Which of the crystals of space group R3m has the wanted maximum zone-centre phonon frequency without LO shift

The task is to find which of 9 crystals of space group R3m has a maximum zone-centre phonon frequency without LO shift of 528.06 cm⁻¹, within 1.00 cm⁻¹. The maximum zone-centre phonon frequency without LO shift is calculated for one candidate at a time with Tersoff in LAMMPS.

Earlier calculations give the bulk modulus of each candidate, listed in the table below.

```
candidate  bulk modulus (GPa)
Si13Ge                  96.08
Si5Ge9                  83.12
Si9Ge                   95.40
SiGe9                   77.80
Si9Ge5                  89.45
Si3Ge7                  81.88
Si9C                   141.33
Si11Ge3                 92.64
Si7Ge3                  90.65
```

Among crystals of space group R3m, a higher bulk modulus has mostly gone with a higher maximum zone-centre phonon frequency without LO shift in earlier results, and the search uses this to choose the next candidate.

The search begins with Si9C, whose maximum zone-centre phonon frequency without LO shift is 1116.58 cm⁻¹. Too high, so we choose a lower bulk modulus. The next candidate is Si9Ge5 (89.45 GPa), which gives 515.48 cm⁻¹. Drawing a straight line through the last two results, we expect the target near a bulk modulus of 90.54 GPa. The closest remaining candidate is Si7Ge3 at 90.65 GPa, which gives 523.56 cm⁻¹. The result is below the target. We move to a crystal with a higher bulk modulus, Si11Ge3 at 92.64 GPa, and obtain 528.55 cm⁻¹. Since this matches 528.06 cm⁻¹ within the tolerance, the search ends with this crystal.